The question here is at which biaxial strain in the (10-10) plane the density of Ru2B3 (P6_3/mmc) reaches 8.311 g/cm³, within 0.020 g/cm³. Calculations with r2SCAN in VASP are used to answer it. Within this work, runs are possible at -1, 0, +1 and +2 % and at no other settings.

A first run is made at −1 % and gives 8.416 g/cm³. It is known that stretching a crystal usually lowers its density. With the present value too high, the next run therefore uses +1 %, which yields 8.210 g/cm³. According to a linear estimate from the last two runs, the target lies near 0.0 %. The closest available setting, 0 %, gives 8.313 g/cm³. With this value inside the tolerance, the search is complete after three runs.